At which pressure does the minimum direct gap of AlN (wurtzite) reach 5.307 eV, within 0.040 eV? Calculations with rSCAN in GPAW answer this. The crystal structures were relaxed with PBEsol before these calculations. Values are available at 0, 5, 10 and 20 GPa. Other settings have no entries.

First run: at 0 GPa, 4.893 eV.

The first result, from an end setting, was too low. Settings on one side are all that is left. We try 10 GPa next. The result is 5.298 eV. This is close enough to 5.307 eV. The search is complete.